# Tuning the volume per atom of Li4ScNbN4 (P2/m) by strain along [100] under uniaxial stress

Using UPET with PET-MAD-S 1.6, we searched for the strain along [100] under uniaxial stress that brought the volume per atom of Li4ScNbN4 (P2/m) to 9.496 Å³, within a tolerance of 0.010 Å³. Only the settings -3, -2, -1 and 0 % were available for the calculations.

A first calculation was performed at -1 % and yielded 9.421 Å³.

Because stretching a crystal usually gives it more volume and the last result was too low, the search proceeded to 0 %. This run gave 9.492 Å³.

The target of 9.496 Å³ was thus met within the tolerance, and no further runs were made.